Which of 8 crystals that contain palladium reaches a volume per atom of 22.68 Å³, within 0.30 Å³? We answer this with PBEsol+D3(BJ) in GPAW, calculating one candidate at a time. Each candidate comes with a known mean atomic mass, listed below.

```
candidate,structure,mean atomic mass (u)
CuPd,Cmmm,85.0
Cu3Pd,Cu3Au type,74.3
PdTe2,CdI2 type,120.5
CoPd3,Cu3Au type,94.5
TiPd,CsCl type,77.1
InPd,CsCl type,110.6
Au3Pd,Cu3Au type,174.3
PdTe,NiAs type,117.0
```

Earlier results for crystals that contain palladium show that those with a higher mean atomic mass mostly have a larger volume per atom. This guides the choice among the candidates.

For TiPd, the first candidate, the calculation yields 14.82 Å³. Too low, so we choose PdTe2, whose mean atomic mass is higher at 120.5 u. Its result is 22.66 Å³. The result falls within the tolerance of the target, so this crystal is the one sought, found after two runs.